Which of 8 films with (110) faces has an ionisation energy of 4.41 eV, within 0.10 eV? The ionisation energy is calculated with PBEsol in SIESTA for one candidate at a time. The table below lists the band gap of each candidate, taken from calculations made earlier.

```
candidate      crystal structure                    film  band gap (eV)
GaBi(110)            zinc blende                   9.0 Å            0.2
SiO2(110)                      –  12 Å, O at the surface            3.9
CdF2(110)               fluorite                   7.7 Å            2.8
CdS(110)             zinc blende                  12.5 Å            1.6
GaAlN2(110)               P4/mmm                   6.2 Å            0.4
GaAgSe2(110)               I-42d                   8.4 Å            1.5
Sc2In3N5(110)                  –  8 Å, Sc at the surface            0.0
GaAgO2(110)                I-42d                   3.6 Å            1.8
```

Earlier results for films with (110) faces show that those with a larger band gap mostly have a higher ionisation energy. This relation guides the choice among the candidates.

CdS(110) is taken first, with a result of 6.06 eV.

This is too high, so a crystal with a smaller band gap comes next: GaBi(110), with a band gap of 0.2 eV. It gives 3.91 eV.

A straight line through the last two results suggests a band gap near 0.5 eV. GaAlN2(110), at 0.4 eV, is the nearest remaining candidate and yields 4.38 eV.

The result agrees with 4.41 eV within the tolerance, which identifies this crystal as the one sought.